At what biaxial strain in the (001) plane does the band gap of ZrO2 (P4_2/nmc) reach 4.094 eV, to within 0.006 eV? We answer this with calculations using PBEsol in Quantum ESPRESSO 7.5. It should be borne in mind that the computations are limited to -1.5, -1, -0.5 and 0 %.

The first run, at 0 %, gives 4.003 eV.

With the first run made at a limit of the range and its value too low, settings on only one side are left for consideration. -1 % is selected next. The result is 4.091 eV. This is within the tolerance, so the search stops here.